The aim was to identify the biaxial strain in the (100) plane at which K4AgAuBi2 (C2/m) has a volume per atom of 34.803 Å³, within 0.040 Å³. To this end, PBEsol calculations were carried out with VASP. Runs can be performed only at the settings -1, -0.5, 0, +0.5 and +1 %, and no intermediate values are accessible.

At 0 %, a value of 34.416 Å³ was obtained. The value obtained so far was too low. Since stretching a crystal usually gives it more volume, the search moved to +0.5 %, which gave 34.619 Å³. From a straight line through the two most recent points, the target is expected at about +0.95 %. The run at +1 %, the nearest available setting, yielded 34.822 Å³. This is within the tolerance, and the search was therefore ended.